## Searching crystals that contain copper for a target density

Here 15 crystals that contain copper are checked one at a time for a density of 4.6 g/cm³, to within 0.4 g/cm³, using PBEsol in VASP.

The candidates and their known mean atomic mass are as follows.

```
candidate      structure  mean atomic mass (u)
Al3CoCu             I4mm                    41
Zn2NiCuS8            P-1                    42
CuBiO2            P2_1/m                    76
Zr3Al3Cu2Pd        P-62m                    65
CoCu3           P6_3/mmc                    62
Nd2CuS4           I4/mmm                    69
AlCuW               Imma                    91
Cu2Pt        cubic Laves                   107
CoCuSiGe              Pm                    56
Zn3CuO4            Pm-3m                    40
AlGa3Cu4O8         P-3m1                    39
CuAu2             I4/mcm                   152
SrCuBiS3            Cmcm                    76
Ti7CoCu8            Pmm2                    56
Al2CuRu3           P-3m1                    70
```

The choice is guided by earlier results for crystals that contain copper. There, crystals with a higher mean atomic mass mostly had a higher density.

1. First up is SrCuBiS3, with a density of 5.8 g/cm³.
2. That is too high, so next is a crystal with a lower mean atomic mass. This is Zr3Al3Cu2Pd, at 65 u, and it gives 6.5 g/cm³.
3. This time the mean atomic mass misled, and the result for Zr3Al3Cu2Pd moved away from the target. The search goes on. Since the result is too high, we turn to Zn2NiCuS8, which has a lower mean atomic mass (42 u). It gives 4.4 g/cm³.

That matches 4.6 g/cm³ within the tolerance, so this is our crystal.